## Searching films that contain hafnium for a given ionisation energy

We search 16 films that contain hafnium for an ionisation energy of 5.950 eV, allowing 0.100 eV. The candidates are calculated one after another with HSE06@PBE, using GPAW 26.7.0. The structures used here come from an earlier relaxation with PBEsol. The table below lists the band gap of every candidate, taken from earlier calculations.

| candidate | crystal structure | film | band gap (eV) |
|---|---|---|---|
| Zr3Hf2O10(110) | – | 7 Å, Hf at the surface | 5.25 |
| Hf2SeO3(100) | – | 10 Å, Se at the surface | 1.73 |
| HfSO(001) | P2_13 | 8.4 Å | 3.31 |
| CaHfO2F2(11-20) | R3m | 3.7 Å | 5.77 |
| HfSiO4(110) | I4_1/amd | 4.6 Å | 5.79 |
| Cs2HfS3(010) | P2_1/m | 3.9 Å | 3.67 |
| ZrHfO4(001) | P2_1 | 10.5 Å | 3.68 |
| Hf2In2O7(010) | C2/m | 9.0 Å | 4.40 |
| HfO2(001) | rutile | 4.8 Å | 4.11 |
| Hf2WO6(010) | – | 8 Å, W at the surface | 2.85 |
| Cs2HfCl6(111) | Fm-3m | 6.0 Å | 5.93 |
| Y2HfSiO7(010) | Cm | 4.6 Å | 4.72 |
| ZrHfSeO3(010) | – | 10 Å, Se at the surface | 3.09 |
| KLaHf2O6(100) | I-42m | 11.4 Å | 5.54 |
| Y2HfGeO7(010) | Cm | 13.9 Å | 5.31 |
| HfSiC2(11-20) | P6_3mc | 6.7 Å | 1.82 |

Among films that contain hafnium, a larger band gap mostly goes with a higher ionisation energy, according to earlier results. We use this to choose the next candidate.

1. Our first choice is Cs2HfCl6(111), and its ionisation energy is 7.829 eV.
2. Too high. A smaller band gap should help, so the next candidate is ZrHfO4(001), with a band gap of 3.68 eV. It gives 4.985 eV.
3. The linear estimate from the last two results is a band gap of about 4.44 eV. Of the crystals left, Hf2In2O7(010), at 4.40 eV, is nearest, and it gives 8.320 eV.
4. The result is above the target. We therefore turn to a crystal with a smaller band gap, namely HfO2(001) (4.11 eV), and obtain 5.962 eV.

The search is therefore complete after four runs, and this crystal is the answer.